At which number of layers does SnSe2 (CdI2 type) reach an ionisation energy of 6.432 eV, within 0.006 eV? We answer that by running HSEsol calculations in VASP. The structures themselves were relaxed beforehand with PBE+D3(BJ). We can only run it at 1, 2, 3 and 4 layers, so those are the settings to pick from.

Our first run is at 3 layers, and it comes out at 6.483 eV. That's too high, and from one run we can't tell which way to go, so we try 1 layer. It gives 6.545 eV. The last step went the wrong way, so we try 4 layers, on the other side. It gives 6.432 eV. That's within the tolerance of the target, so we can stop here.